Calculations with PBE in VASP are used to find the thickness of a film with (11-20) faces at which the minimum direct gap of In2AsP (P3m1) equals 1.206 eV within 0.030 eV. The choice is limited to 4.3, 6.4, 8.6 and 10.7 Å, since calculations are possible at these settings and at no others.

Starting at 4.3 Å, the result is 1.908 eV. The first run used the setting at one end of the range, and its result was too high. Only settings on one side remain, so the next run used 6.4 Å, which gave 1.300 eV. The result moved the right way, though not far enough. At 10.7 Å, the next run gives 0.962 eV. The results at 6.4 Å and 10.7 Å bracket the target. A run at 8.6 Å gives 1.216 eV. This is within the tolerance. The search is complete after four runs.